# Finding the uniaxial strain along z at which WS2 (P6_3/mmc) reaches a target energy above the undeformed crystal

Calculations with PBEsol in the unnamed plane-wave code were used to determine the uniaxial strain along z at which WS2 (P6_3/mmc) attains an energy above the undeformed crystal of 2.5 meV/atom, within 0.2 meV/atom. Only the settings +0.6, +1.2, +2.4 and +3 % are accessible in the present set of runs.

A first calculation at +3 % results in 3.9 meV/atom. At this stage the result was too high. It is known that the energy rises as the crystal is deformed further, so +1.2 % was chosen next, giving 0.7 meV/atom. The target lies between the results at +1.2 % and +3 %, so +2.4 % was tried next. It gives 2.6 meV/atom. Since this result is within the tolerance, no further runs were needed. In total, the search took three runs.

A full record of the runs, kept in the order of execution, is given in the table below.

| strain (%) | energy above the undeformed crystal (meV/atom) |
|---|---|
| 3 | 3.9 |
| 1.2 | 0.7 |
| 2.4 | 2.6 |